Matching a required band gap across crystals with the cubic perovskite structure

Using RPBE in the unnamed code, we calculated the band gap for one candidate at a time in order to find which of 8 crystals with the cubic perovskite structure reaches 3.3 eV within 0.1 eV. For each candidate the mean atomic mass is already available, and the values are listed below.

```
candidate	mean atomic mass (u)
CsSnI3	126.46
CsPbI3	144.16
TlCdF3	74.76
CsPbBr3	115.96
KZnF3	32.29
PbTiO3	60.61
LaAlO3	42.78
KMgF3	24.08
```

For crystals with the cubic perovskite structure, previous calculations indicate that those with a higher mean atomic mass mostly have a smaller band gap, and the next candidate was chosen on this basis.

The initial candidate was KMgF3, whose band gap came out at 7.6 eV. Since the value was too high, CsPbBr3 was calculated next, its mean atomic mass of 115.96 u being higher. The result was 2.1 eV. To raise the value, a candidate with a lower mean atomic mass was selected. TlCdF3, with 74.76 u, gave 4.0 eV. On the basis of the results obtained so far and the rule that guided the search, the sought crystal should have a mean atomic mass between 74.76 u and 115.96 u. None of the untried candidates falls within this range. The closest value found was that of TlCdF3, at 4.0 eV.